**Search for the biaxial strain in the (0001) plane that gives PdTe (NiAs type) a target density**

At which biaxial strain in the (0001) plane does PdTe (NiAs type) have a density of 9.044 g/cm³? A deviation of up to 0.010 g/cm³ is accepted. The search uses r2SCAN calculations run in the unnamed code. Calculations can be performed at -1.5, -0.75, 0, +0.75 and +1.5 % and at no other setting.

At 0 %, the first run gives 8.939 g/cm³.

The last result was too low. It follows from physics that stretching a crystal usually lowers its density. The search accordingly proceeds to -0.75 %. The run gives 8.998 g/cm³.

The last two results define a straight line. It meets the target near -1.33 %. The next run is at -1.5 %, the nearest available setting, and gives 9.051 g/cm³.

The condition is fulfilled. No further runs are needed.